Which of 15 crystals of space group Cmmm has a density of 5.309 g/cm³, within 0.500 g/cm³? Density is calculated one candidate at a time with PET-OMat-S in UPET. Mean atomic mass, already known, for each candidate:

```
candidate    mean atomic mass (u)
Al6NiPt2Ru3                  76.2
Pb3Te2S                     151.5
TiW                         115.9
W3Mo                        161.9
NbWMo2                      117.2
Sc3InN4                      38.2
Ti3TaO8                      37.7
Pt7Ir                       194.7
TiRuS4                       46.2
WMoSi4                       65.4
HfW                         181.2
MgCd3Se4                     84.7
NbAl2Ru3                     75.0
Ga2Tl2Te3Se                 126.2
HfVCo4Si4                    57.8
```

For crystals of space group Cmmm, earlier results link a higher mean atomic mass mostly to a higher density, which guides the next choice. Start with NbAl2Ru3. Its density is 8.616 g/cm³. This is too high, so a crystal with a lower mean atomic mass is taken next: Ti3TaO8, whose mean atomic mass is 37.7 u. It gives 5.652 g/cm³. This is the crystal sought, found after two runs.